Which of the 10 point defects in crystals that contain sulfur reaches a change in volume per atom of -1.07 %, within 0.07 %? We answer this by calculating candidates one at a time with PET-MAD-S 1.6+D3(BJ) in UPET 0.3.1. The table below lists the distance to the site's neighbours of each candidate, taken from earlier calculations.

\begin{tabular}{lrrr}
\hline
candidate & crystal structure & defect & mean distance to neighbours (Å) \\
\hline
In4TeSe2S & P3m1 & Al-doped, cell of 32 atoms & 2.52 \\
ZrHfSeS3 & P3m1 & As-doped, cell of 24 atoms & 2.66 \\
HfSeS & P-3m1 & Zr-doped, cell of 24 atoms & 2.67 \\
Mo4SeS7 & Cm & 25\% Cr & 2.32 \\
Cu2ZnSnS4 & I-4 & 12.5\% Si & 2.16 \\
SnS2 & CdI2 type & Cl-doped, +1.6\% biaxial strain in the (0001) plane, cell of 27 atoms & 2.77 \\
AlAsSe2S2 & P-4 & Si-doped, cell of 24 atoms & 2.21 \\
HfSnSeS3 & P3m1 & Cl-doped, cell of 24 atoms & 2.66 \\
MoTeS & P-3m1 & Bi-doped, cell of 24 atoms & 2.85 \\
PtSnSe2S2 & Pm & P-doped, cell of 24 atoms & 2.44 \\
\hline
\end{tabular}

We let earlier results guide the search. For point defects in crystals that contain sulfur, those with a larger distance to the site's neighbours have mostly shown a larger change in volume per atom.

1. For the first candidate, Zr-doped HfSeS, the result is 0.32 %.
2. That is too high, so the next candidate should have a smaller distance to the site's neighbours. We chose Si-doped AlAsSe2S2, whose distance to the site's neighbours is 2.21 Å, and it gives -1.74 %.
3. A straight line through the last two results puts the target at a distance to the site's neighbours of about 2.36 Å. Of the remaining candidates, Mo4SeS7 with 25% Cr (2.32 Å) comes nearest, and it gives -1.34 %.
4. A linear estimate from the two most recent results gives a distance to the site's neighbours of about 2.39 Å. The nearest remaining crystal is P-doped PtSnSe2S2, with 2.44 Å, and it gives -1.53 %.
5. For P-doped PtSnSe2S2 the value went the wrong way, which shows that the distance to the site's neighbours alone does not decide the outcome. Since the value is too low, we picked Al-doped In4TeSe2S, which has a larger distance to the site's neighbours of 2.52 Å. The result is -1.11 %.

With this value inside the tolerance, the search is complete and this crystal is the answer.